Search over biaxial strain in the (0001) plane for a target volume per atom in KCu4As2 (R-3m)

Our aim was to locate the biaxial strain in the (0001) plane at which KCu4As2 (R-3m) has a volume per atom of 19.18 Å³, allowing a deviation of 0.06 Å³, and we did this through a series of PW91 calculations in SIESTA. Our runs are restricted to -1.5, 0, +1.5 and +3 %, which means any answer must come from among these points.

The search opened with a run at 0 %, which gave 18.35 Å³.

The value obtained so far was too low, and since stretching a crystal usually gives it more volume, the search moved to +1.5 %, which gave 18.76 Å³.

From a linear estimate based on the last two runs we expected the target at about +3.0 %, so we ran at +3 %, the closest setting available, and obtained 19.17 Å³.

Since this is within the tolerance, the search was complete.

The following table gathers the runs covered so far and keeps them in the order in which they were done.

| strain (%) | volume per atom (Å³) |
|---|---|
| 0 | 18.35 |
| 1.5 | 18.76 |
| 3 | 19.17 |